Matching a target elastic constant C13 within crystals that contain hydrogen

We search 9 crystals that contain hydrogen for an elastic constant C13 of 42.43 GPa within 1.00 GPa, computing one candidate at a time with PET-MAD-S 1.6 in UPET 0.3.1. Earlier calculations give the formation energy for every candidate. We collect these values in the following table.

| candidate | formation energy (eV/atom) |
|---|---|
| LiCuHBr (R3m) | -0.5423 |
| YAlAg2H8 (I-4) | -0.0286 |
| Na2HCl (R-3m) | -1.1499 |
| LaH2F (P4/mmm) | -1.6343 |
| ZrCuH6 (R-3m) | 0.0566 |
| SrAgHSe (P4/nmm) | -0.9408 |
| YGaAg2H8 (I-4) | 0.0249 |
| Cs2HF (R-3m) | -1.5582 |
| Sr2AsH (P4/mmm) | -1.0321 |

The choice follows a trend from earlier results for crystals that contain hydrogen. Where the formation energy is higher, the elastic constant C13 is mostly higher as well. You start with ZrCuH6, which gives 49.75 GPa. The result lies above the target. You move to a lower formation energy and pick YAlAg2H8 (-0.0286 eV/atom), which yields 43.30 GPa. The value is close enough to 42.43 GPa, so this crystal is the answer.